Target minimum direct gap for Si4GeSnN8 (Pm): a scan over strain along [100] under uniaxial stress

The aim is to find the strain along [100] under uniaxial stress at which the minimum direct gap of Si4GeSnN8 (Pm) reaches 4.177 eV, within 0.004 eV. Calculations with HSE06@PBE in GPAW answer this. The atomic positions and cell shapes were taken from a prior PBE relaxation. The set of possible settings was limited to -2.4, -1.2, 0, +1.2 and +2.4 %.

A first calculation at 0 % returns 4.146 eV. The result is below the target. With only one point, the direction is unknown. A run at −1.2 % gives 4.178 eV.

This is close enough to the target value of 4.177 eV. The search therefore ends. The exact target of 4.177 eV would lie at roughly −1.16 %, by interpolation between the runs.